The aim is to find the pressure at which Co5Pd3Si2Ge2 (Pmm2) has a volume per atom of 12.339 Å³ (within 0.010 Å³), using PBE calculations carried out with the unnamed code. Runs are restricted to 0, 1.5, 3 and 4.5 GPa.

The first run, at 0 GPa, gives 12.634 Å³. The value obtained so far is too high. Since pressure lowers the volume per atom, the next run uses 1.5 GPa, which gives 12.531 Å³. From a straight line through the two most recent results, the target should be met at roughly 4.3 GPa. At 4.5 GPa, the nearest available setting, the result is 12.341 Å³. This lies within the tolerance, so the search ends here.

Listed in the following table, in the order in which they were carried out, are all runs described above.

```
pressure (GPa)  volume per atom (Å³)
0                             12.634
1.5                           12.531
4.5                           12.341
```